The search covers 14 crystals of three elements and seeks a minimum direct gap of 1.31 eV, within 0.20 eV. Each step is one HSE06 calculation in VASP. Before these calculations, each structure was relaxed with r2SCAN. Already known for every candidate is its mean atomic mass:

| candidate | structure | mean atomic mass (u) |
|---|---|---|
| Na3InF6 | Fm-3m | 29.8 |
| Ga2In5N7 | R3m | 58.0 |
| Al3Ga2Sb5 | R3m | 82.9 |
| SrTiO3 | P2_1/m | 36.7 |
| Hf4GeSn3 | P-43m | 142.8 |
| LuYO3 | Pnma | 62.4 |
| LuYN2 | P-3m1 | 73.0 |
| InAgS2 | I-42d | 71.7 |
| LiZnP | half-Heusler | 34.4 |
| HgCdSe2 | P3m1 | 117.7 |
| Zr3TiO8 | Pmm2 | 37.5 |
| CaTi2O5 | Cmcm | 27.0 |
| Ge2SiN4 | R3m | 32.8 |
| ZnSiP2 | I-42d | 38.9 |

For crystals of three elements, a higher mean atomic mass has mostly gone with a smaller minimum direct gap in earlier results, and the choice follows this. The search starts with LuYO3, which gives 6.11 eV. The result is above the target. A higher mean atomic mass is needed, so Hf4GeSn3 (142.8 u) comes next and gives 0.32 eV. Linear estimate from the last two results: mean atomic mass about 129.1 u. The nearest remaining candidate, HgCdSe2 at 117.7 u, gives 0.58 eV. Too low, so next a crystal with a lower mean atomic mass: Al3Ga2Sb5, at 82.9 u. It gives 1.30 eV. This crystal meets the target 1.31 eV, and the search ends.